The goal is a lattice parameter a of 2.706 Å for Rh (hcp), with a tolerance of 0.001 Å. We vary the pressure and calculate each case with PET-OMat-S in UPET. Not every setting can be computed. The runs are limited to 0, 1.5, 3, 4.5 and 6 GPa.

The first run, at 0 GPa, gives 2.726 Å. Here the result is too high. Since pressure usually shortens the lattice parameters, we can tell where to look rather than guess. The next run uses 1.5 GPa, and it yields 2.720 Å. The last two runs define a straight line. It meets the target at about 5.0 GPa, so we take the nearest setting, 4.5 GPa. The result is 2.706 Å. We are now within the tolerance, and the search is complete.